Calculations with PBE+U in SIESTA 5.4.2, one candidate at a time, are used to find which of 8 crystals that contain niobium has an effective hole mass of 2.211 mₑ, allowing 0.050 mₑ. What earlier calculations tell us about the band gap of the candidates is summarised in this table.

\begin{tabular}{lr}
\hline
candidate & band gap (eV) \\
\hline
Nb2O5 (C2/m) & 2.058 \\
TaNbH2O6 (R3) & 2.298 \\
Li2NbVO6 (R-3) & 1.493 \\
TaNb2VO10 (Pm) & 1.721 \\
Nb2Pb3O8 (C2) & 2.922 \\
NbVO5 (Pmn2\_1) & 1.791 \\
Li2NbBiO6 (R-3) & 0.913 \\
NbVO5 (Cm) & 1.837 \\
\hline
\end{tabular}

Past results for crystals that contain niobium suggest that a larger band gap mostly comes with a smaller effective hole mass. The search leans on that tendency when picking candidates.

The search starts with Nb2Pb3O8, which gives 1.152 mₑ.

The result falls short, which calls for a crystal with a smaller band gap. The choice falls on TaNb2VO10, at 1.721 eV, and the calculation gives 2.179 mₑ.

With that, the target of 2.211 mₑ is met within the tolerance, and the search has found its crystal after two runs.